**Search among crystals that contain sodium for a given shear modulus**

Target: a shear modulus of 19 GPa, within 3 GPa, among 14 crystals that contain sodium. Each candidate is calculated separately with PBEsol in the unnamed code. For each candidate, the formation energy from earlier calculations is as follows.

```json
[
  {"candidate": "Na2Nb4O11", "structure": "C2/m", "formation energy (eV/atom)": -2.59},
  {"candidate": "Na2HIO", "structure": "Pnma", "formation energy (eV/atom)": -1.36},
  {"candidate": "NaBiO3", "structure": "C2/m", "formation energy (eV/atom)": -1.17},
  {"candidate": "NaLi2TaSe3S", "structure": "Cm", "formation energy (eV/atom)": -1.00},
  {"candidate": "NaLiAl2O4", "structure": "C2/m", "formation energy (eV/atom)": -2.67},
  {"candidate": "Cs2NaCuO2", "structure": "C2/m", "formation energy (eV/atom)": -1.03},
  {"candidate": "NaHf2BiO6", "structure": "R3", "formation energy (eV/atom)": -2.69},
  {"candidate": "NaLiAl2O4", "structure": "C222_1", "formation energy (eV/atom)": -2.65},
  {"candidate": "NaSbSe2", "structure": "R-3m", "formation energy (eV/atom)": -0.63},
  {"candidate": "Na3TaSe3S", "structure": "R3m", "formation energy (eV/atom)": -0.94},
  {"candidate": "NaCdAgSiS4", "structure": "I-4", "formation energy (eV/atom)": -0.68},
  {"candidate": "Ba3Na3Bi2P", "structure": "P-6", "formation energy (eV/atom)": -0.79},
  {"candidate": "ThNaCuS3", "structure": "Cmcm", "formation energy (eV/atom)": -1.42},
  {"candidate": "NaInRe2O8", "structure": "I-4", "formation energy (eV/atom)": -1.65}
]
```

The selection uses a trend seen in earlier results for crystals that contain sodium: a higher formation energy mostly comes with a lower shear modulus.

The first candidate is Na3TaSe3S. Its shear modulus comes out as 3 GPa. The result is too low. ThNaCuS3, with a lower formation energy of -1.42 eV/atom, follows and gives 18 GPa. With a deviation from 19 GPa inside the tolerance, this crystal is the one sought.